This entry records a search among 10 crystals that contain indium for a mean nearest-neighbour distance of 2.9623 Å, within 0.0300 Å. I run PET-OMat-S in UPET for one candidate at a time. Below are the candidates with their known mean atomic mass.

```
candidate,structure,mean atomic mass (u)
In2Ni3Cu3,Pmm2,74.54
Sr2InPd2,C2/c,100.58
In2Co3S2,R-3m,67.22
Ga3In4Sb7,R3m,108.63
Al4GaInAs6,C222,61.83
Ga2InB3N6,P3m1,30.89
GaInSbP,C2/m,84.32
Sc6Al3GaIn2N12,P-1,34.09
LiCe2ZnIn2,P-6m2,97.03
Y4Sc2AlInN8,Pm,43.71
```

Among crystals that contain indium, a higher mean atomic mass has mostly gone with a larger mean nearest-neighbour distance in earlier results, so I let that guide which candidate to try. The first candidate is Al4GaInAs6, and its mean nearest-neighbour distance comes out as 2.5001 Å. To bring the value up I go to a higher mean atomic mass: LiCe2ZnIn2 at 97.03 u gives 2.8864 Å. The last two results define a straight line that reaches the target at a mean atomic mass of about 103.95 u. Of the candidates not yet calculated, Sr2InPd2 (100.58 u) is closest, and its result is 2.9765 Å. So this is the one, found after three runs.